The biaxial strain in the (001) plane at which the density of BaPd2Sb2 (P4/mmm) reaches 8.089 g/cm³, within 0.020 g/cm³, is determined from PBEsol calculations performed with VASP 6.6.1. No settings other than -2, -1, 0, +1 and +2 % were available for the calculations.

The first run, at 0 %, gives 7.994 g/cm³. The value obtained so far was too low. Since stretching a crystal usually lowers its density, the search was moved to -1 %, where 8.076 g/cm³ was obtained. With this value, the target of 8.089 g/cm³ is reached within the tolerance after two runs, and the search was stopped.